Finding the strain along [1-100] under uniaxial stress that gives Hf2AgIrSn2 (R3m) a chosen uniaxial stress

This section looks for the strain along [1-100] under uniaxial stress at which Hf2AgIrSn2 (R3m) has a uniaxial stress of 1.103 GPa. A deviation of 0.200 GPa is allowed. The calculations use PET-OMat-S+D3(BJ) in UPET 0.3.1. Results can be computed for -1.6, -0.8, +0.8 and +1.6 %, but not for any other setting.

I started at −1.6 %. This gives −2.372 GPa. So far the result is too low. Since more stretching needs more tensile stress, the next setting should be −0.8 %. The run with −0.8 % gives −1.177 GPa. I drew a straight line through the last two results. It meets the target at about +0.73 %. The nearest setting is +0.8 %, which gives 1.119 GPa. This result is within the tolerance of the target. The search ends here.

Here are all the runs in the order they were carried out.

| strain (%) | uniaxial stress (GPa) |
|---|---|
| −1.6 | −2.372 |
| −0.8 | −1.177 |
| 0.8 | 1.119 |